**Biaxial strain in the (001) plane and the volume per atom of CsPbBr3 (Pnma)**

This section determines the biaxial strain in the (001) plane at which the volume per atom of CsPbBr3 (Pnma) reaches 37.60 Å³, within 0.10 Å³, using PBEsol calculations in Quantum ESPRESSO. Runs can be carried out at -2.4, -1.2, 0, +1.2 and +2.4 %, and at no other setting.

The search begins at 0 %, where the result is 36.61 Å³.

Physical reasoning fixes the next step. The present value is too low, and stretching a crystal usually gives it more volume, so the search continues with +1.2 %, giving 37.09 Å³.

A linear estimate from the last two results places the target near +2.5 %. The closest setting available, +2.4 %, yields 37.61 Å³.

This is within the tolerance, and the search ends after three runs.